At which pressure does the lattice parameter c of LuScSi2O7 (C2) reach 4.6739 Å, within 0.0040 Å? We answer this with PBEsol calculations in GPAW. Only 0, 2, 4 and 8 GPa can be chosen as settings for a run.

The starting run at 8 GPa comes out at 4.6399 Å. At this point the value is too low. Recall that pressure usually shortens the lattice parameters. Following this, we move to 2 GPa, which gives 4.6955 Å.

The linear estimate from the two latest results is about 4.3 GPa. The closest setting to that is 4 GPa, which gives 4.6759 Å. So the answer is 4 GPa, giving 4.6759 Å. It took three runs to get there.